The aim was to find the pressure at which the volume per atom of H3SeC4 (P2_1/c) reached 11.93 Å³, within 0.10 Å³. This was determined by calculations with HSE06+D3(BJ) in the unnamed code. Runs were possible only at the following settings: 0, 1.5, 3 and 6 GPa.

The initial setting was 6 GPa, for which 9.44 Å³ was obtained. The current value was too low, and because pressure lowers the volume per atom, the search turned to the side this implied. At 3 GPa the result was 10.21 Å³. The last step had gone in the right direction but not far enough, so the next run was made further on, at 1.5 GPa. It gave 10.83 Å³. From a linear estimate based on the last two runs, the target was expected at about -1.2 GPa. The next run, at 0 GPa, gave 11.95 Å³. This met the target of 11.93 Å³ within the tolerance, and no further runs were made.